The volume per atom of W4Se7S (P3m1) is to be brought to 18.44 Å³, with a tolerance of 0.02 Å³, by varying the strain along [11-20] under uniaxial stress. All values are obtained from GFN1-xTB calculations in tblite. Calculations can be carried out at the following settings only: -3, -2, -1 and 0 %.

First, the calculation is carried out at 0 %. The result is 18.58 Å³. It is known that stretching a crystal usually gives it more volume. With the current value too high, the setting is therefore moved to −2 %, and 18.30 Å³ is obtained. From a linear estimate based on the last two results, the target should be reached near −1.0 %. The run is therefore made at −1 %, the closest setting available, and 18.44 Å³ is obtained. Since this lies within the tolerance, no further run is needed.

All runs described above are listed below in the order in which they were carried out.

| strain (%) | volume per atom (Å³) |
|---|---|
| 0 | 18.58 |
| −2 | 18.30 |
| −1 | 18.44 |